## Tuning the lattice parameter c of Al6SbAs3P2 (Cm) by share of Al replaced by In

Runs with r2SCAN in VASP are used to find the share of Al replaced by In at which Al6SbAs3P2 (Cm) reaches a lattice parameter c of 6.99 Å. A deviation of up to 0.02 Å is accepted. Runs are possible only at 0, 16.7, 66.7, 83.3 and 100 %.

A run at 66.7 % comes first. It gives 6.91 Å. The value is below the target. The direction is not yet known, so a second run follows at 16.7 %. It gives 6.68 Å.

The last two runs, joined by a straight line, hit the target near 84 %. The closest available setting is 83.3 %, which gives 7.00 Å. This result meets the target. The search stops after three runs.